# Shear strain between [100] and [001] as a handle on the minimum direct gap of TaNb3N4 (C2)

So, for TaNb3N4 (C2), we're looking for the shear strain between [100] and [001] where the minimum direct gap comes out at 0.68 eV, within 0.01 eV. Each run is an rVV10 calculation in VASP 6.6.1. For the structures, we used ones already relaxed with PBEsol, a separate method from the one used here. The runs available to us cover 0, +0.75, +1.5 and +2.25 %, and nothing in between.

First we try +2.25 %, which gives 0.57 eV.

Because the first run used an extreme setting and undershot, every remaining candidate lies on the same side. Next up is +0.75 %, and it comes out at 0.68 eV.

That is within the tolerance, so we stop.